Using PBE in VASP 6.6.1, candidates among 12 crystals that contain zirconium are calculated one by one until one has a volume per atom within 0.50 Å³ of 15.00 Å³. Known in advance is the mean atomic mass of every candidate:

```
candidate   structure  mean atomic mass (u)
ZrZn4N          P-6m2                 61.13
BaZrP           P-6m2                 86.51
ZrSi7           Fm-3m                 35.98
Zr4F            Im-3m                 76.78
La2Zr3O          P6mm                 94.58
ZrMoGe4         P-6m2                 79.62
ZrMoSe4        P4/mmm                 83.84
Zr3O       Cu3Au type                 72.42
Zr3Bi2F3          R32                 93.58
ZrP3       Cu3Au type                 46.04
Zr6RuGe        P4/mmm                 90.13
MgZr2N           R-3m                 55.19
```

Guide for the choice: in earlier results for crystals that contain zirconium, the volume per atom is mostly larger where the mean atomic mass is higher.

1. The search begins with Zr4F, which gives 21.24 Å³.
2. Above the target: a lower mean atomic mass is needed, and MgZr2N, at 55.19 u, gives 21.54 Å³.
3. The result for MgZr2N moved away from the target, against the rule of thumb, so mean atomic mass is not all that counts. The search continues. Since the value is too high, the search moves to a lower mean atomic mass. The choice is ZrSi7 (35.98 u), which gives 15.34 Å³.

Match found. The search is complete after three runs.